One candidate at a time, the effective electron mass of 14 crystals that contain zirconium is calculated with r2SCAN in VASP 6.6.1 until one comes to 0.357 mₑ within 0.020 mₑ. Structures come from an earlier relaxation with PBEsol. Below is the band gap of each candidate, taken from earlier calculations.

```
candidate,band gap (eV)
ZrTi2Pb3O9 (Cmmm),2.44
ZrSi2GeO8 (I-4m2),2.17
ZrHf2SnO8 (Pm),3.67
PbZrO3 (P4mm),2.58
Zr3Si3N8 (P-6),2.52
ZrHfSi2Se8 (I-4m2),1.07
ZrSnPb2O6 (P4mm),2.79
ZrHfO4 (I4_1/a),4.85
BaCaZrHfO6 (Pmmm),3.98
ZrHfTiSiO8 (I-4),3.56
ZrSnPb2O6 (Amm2),2.76
ZrHfSi2S8 (I-4m2),1.97
ZrHfO4 (R-3m),4.04
ZrSiGe2O8 (P3m1),3.98
```

In crystals that contain zirconium, as earlier results show, a larger effective electron mass mostly accompanies a larger band gap. The search uses this as a guide.

1. Candidate one is ZrTi2Pb3O9: 0.742 mₑ.
2. The last result is too high, so a crystal with a smaller band gap comes next: ZrHfSi2S8, at 1.97 eV. It gives 0.371 mₑ.

The search ends with this crystal, which meets the target after two runs.